Target: density of 9.74 g/cm³ for BaPb3 (R-3m), within 0.02 g/cm³. Setting to vary: biaxial strain in the (0001) plane. Calculations with PBEsol in Quantum ESPRESSO 7.5. We can compute at -2.25, -1.5, -0.75 and 0 % and at no other settings.

Run 1, at 0 %, gives 9.65 g/cm³. The result is too low. From physics, stretching a crystal usually lowers its density. So the search goes to -1.5 %. It gives 9.85 g/cm³. By a straight line through the last two points, the target lies at about -0.68 %. The run at -0.75 %, the closest setting available, gives 9.75 g/cm³. That is within the tolerance. We stop here.